**A search through crystals that contain scandium for a specific effective electron mass**

To find which of 11 crystals that contain scandium has an effective electron mass of 0.481 mₑ within 0.030 mₑ, I calculated the effective electron mass for one candidate at a time with rSCAN in VASP. Before these calculations, the structures had been relaxed with a different method, PBE. For each candidate, the band gap is known from earlier work. The table lists them.

```
candidate,structure,band gap (eV)
ScGaN2,P3m1,2.463
Sc2GaInO6,P-6m2,2.709
ScGaCu2O4,P-3m1,1.222
ScBN2,R3m,2.845
YSc2In2N5,R3m,1.151
Sc2AlGaO6,Cm,3.323
YScInN3,Cmmm,0.850
Sc4AlN5,I4/mmm,0.447
ScAlO3,P3m1,3.934
GdScO3,P3m1,3.843
ScAl3O6,Pm,3.484
```

Among crystals that contain scandium, a larger band gap has mostly gone together with a larger effective electron mass in earlier results, and we can use that to pick candidates.

The calculation for Sc4AlN5, the first candidate, gives 0.253 mₑ. Too low. A larger band gap should help, so ScGaCu2O4 is next, with a band gap of 1.222 eV, and it gives 0.479 mₑ. So this crystal is the one, found after two runs.